This section seeks the share of Al replaced by Y that brings the lattice parameter a of Al2O3 (R-3c) to 5.042 Å, within 0.050 Å. The calculations are done with PBEsol in SIESTA. Only the settings 0, 25, 50, 75 and 100 % were available for the runs.

Starting at 100 %, the calculation gives 5.767 Å. A value that is too high at an end of the range leaves just one direction to go. So the search moves to 75 %. This run gives 5.537 Å. Drawing a straight line through the last two results puts the target at about 21 %, so the next run is at 25 %, the nearest setting available. It gives 5.042 Å. Since this result is close enough to the target of 5.042 Å, the search ends.